**Search over share of Y replaced by Hf for a target density of states near the Fermi level in YB2 (P6/mmm)**

This search fixes the share of Y replaced by Hf for which YB2 (P6/mmm) reaches a density of states near the Fermi level of 0.34 states/eV per atom, give or take 0.01 states/eV per atom. Calculations: rev-vdW-DF2, VASP 6.6.1. We can run the calculations only at 0, 33.3, 66.7 and 100 %.

We start at 100 % and get 0.09 states/eV per atom. The value from the first run, at an end of the range, is too low. The search therefore continues on the remaining side with 33.3 %, and the result is 0.27 states/eV per atom. The linear estimate from the last two runs points to 7 %. We run at 0 %, the closest setting we have, and get 0.33 states/eV per atom. The result falls within the tolerance, and the search ends.

The following table collects the runs above in chronological order.

| share replaced (%) | DOS within 0.4 eV of the Fermi level (states/eV per atom) |
|---|---|
| 100 | 0.09 |
| 33.3 | 0.27 |
| 0 | 0.33 |